Problem: find one of 12 crystals that contain cobalt with a density of 4.864 g/cm³, allowing 0.300 g/cm³. Calculations use SevenNet-l3i5 in SevenNet 0.13.0, one candidate at a time. The candidates and their known mean atomic masses:

```
candidate    structure  mean atomic mass (u)
Co3Ir            P-6m2                  92.3
Co12Pd3Ir        P-6m2                  76.2
TiAl5CoW        P4/mmm                  53.2
CoNi6Pt           R-3m                  75.8
CoCu5Sn6           R-3                  90.7
FeCo3             Pmm2                  58.2
Co2Ni3Si10        Immm                  38.3
CoNiPt6         P4/mmm                 161.0
CoPt3Si4            Pm                  94.6
Co2Ni2Pd          R-3m                  68.3
Sc2Zn4CoPb4       Pmm2                 112.7
Sr2MnCoO6        Fm-3m                  38.5
```

The choice is guided by a trend seen in earlier results for crystals that contain cobalt: a higher mean atomic mass mostly comes with a higher density.

1. Start with Co2Ni2Pd. The result is 9.612 g/cm³.
2. The value exceeds the target, so the choice moves to a lower mean atomic mass. Co2Ni3Si10 (38.3 u) gives 4.884 g/cm³.

This crystal is the one sought, and the search ends.